Using LAK in VASP, the density of states near the Fermi level was calculated for one candidate at a time, to find which of 12 crystals that contain ruthenium reaches 0.39 states/eV per atom, within 0.03 states/eV per atom. Structures were relaxed with PBEsol first, and the properties were then calculated on those fixed structures with a different method.

The candidates are listed below together with their mean atomic mass, which was already available.

<table>
<tr><th>candidate</th><th>mean atomic mass (u)</th></tr>
<tr><td>Ru6GeSn (R-3m)</td><td>99.7</td></tr>
<tr><td>KRu2BiO6 (P4/mmm)</td><td>54.6</td></tr>
<tr><td>KScRu2O6 (P4/mmm)</td><td>38.2</td></tr>
<tr><td>Ru6SiGe (R-3m)</td><td>88.4</td></tr>
<tr><td>ZrRuPb2O6 (P4/mmm)</td><td>70.3</td></tr>
<tr><td>TiCuRuW (P4mm)</td><td>99.1</td></tr>
<tr><td>BaSrRuO4 (I4mm)</td><td>55.7</td></tr>
<tr><td>TiRu2W (P4/mmm)</td><td>108.5</td></tr>
<tr><td>SrCaRu2O6 (I-42m)</td><td>42.6</td></tr>
<tr><td>Ga3Ru2 (P6_3/mmc)</td><td>82.3</td></tr>
<tr><td>TiNiPtRu (P4mm)</td><td>100.7</td></tr>
<tr><td>TiNiIrRu (P4mm)</td><td>100.0</td></tr>
</table>

Within crystals that contain ruthenium, the mean atomic mass and the density of states near the Fermi level have mostly risen together in earlier results: a higher mean atomic mass, a higher density of states near the Fermi level. That helps decide where to look.

The search begins with TiNiIrRu, which gives 0.86 states/eV per atom.

The result lies above the target. We therefore moved to a lower mean atomic mass and tried BaSrRuO4 (55.7 u), which gives 0.20 states/eV per atom.

Drawing a straight line through the two most recent results gives a mean atomic mass of roughly 68.5 u. Among those left, ZrRuPb2O6 (70.3 u) is nearest, and its result is 0.22 states/eV per atom.

Below the target, so the search turns to a higher mean atomic mass. For Ga3Ru2, with a mean atomic mass of 82.3 u, the result is 0.41 states/eV per atom.

Ga3Ru2 meets the target with 0.41 states/eV per atom, after four runs.